## Screening films with (010) faces that contain sulfur for a target ionisation energy

The question is which of 13 films with (010) faces that contain sulfur has an ionisation energy of 4.946 eV, within 0.080 eV. The ionisation energy is calculated with HSE06@PBE in GPAW, one candidate after the other. Structure relaxation was done with PBEsol prior to the calculations listed here. For each candidate, the band gap is known from earlier calculations. The table shows these values.

```
candidate       crystal structure                   film  band gap (eV)
Ge4Te2SeS(010)                 Cm                 10.0 Å            1.0
SnS(010)                     Pnma                  4.0 Å            1.8
AgPS3(010)                   C2/m                 13.5 Å            2.6
K3S2Cl3O7(010)                  –  8 Å, S at the surface            4.7
AgBi2S3Br(010)             P2_1/m                  8.0 Å            1.8
GaInS3(010)                    Cc                  6.7 Å            2.7
Cs2RbKS6(010)                  Cm                 11.4 Å            2.5
Ge3TeSeS(010)                  Cm                  5.9 Å            0.9
Cd3Se2S(010)                 Imm2                  6.4 Å            2.4
BaSnS2(010)                P2_1/c                 18.0 Å            2.3
Pb3C3S2O7(010)                  –  8 Å, S at the surface            3.3
Sn2S3(010)                   Pnma                  5.7 Å            2.4
AgBi2S3Cl(010)             P2_1/m                  9.9 Å            2.1
```

The search relies on a rule for films with (010) faces that contain sulfur. From earlier results, those with a larger band gap mostly show a higher ionisation energy.

1. We start with AgBi2S3Cl(010). It gives 5.918 eV.
2. The result is above the target. Next is Ge4Te2SeS(010), whose band gap is smaller, at 1.0 eV. It gives 4.912 eV.

With 4.912 eV, Ge4Te2SeS(010) meets the target of 4.946 eV. The search used two runs.